Finding the strain along [11-20] under uniaxial stress that gives BaSi2 (CdI2 type) a chosen uniaxial stress

The uniaxial stress of BaSi2 (CdI2 type) is to be brought to -0.7 GPa, within 0.1 GPa, by varying the strain along [11-20] under uniaxial stress. Each run is a vdW-DF-C09 calculation in SIESTA 5.4.2. The accessible settings are limited to -1.6, -0.8, +0.8 and +1.6 %.

A first run at +1.6 % yields 1.2 GPa. So far the value is too high, and more stretching needs more tensile stress. Hence the next run uses +0.8 %. Result: 0.7 GPa. A straight line through the last two runs reaches the target at about -1.44 %. The nearest available setting is -1.6 %, which gives -1.4 GPa. A linear estimate from the last two runs gives about -0.80 %. The next run uses the nearest setting, -0.8 %, and gives -0.7 GPa. The target -0.7 GPa is met within the tolerance, and the search ends.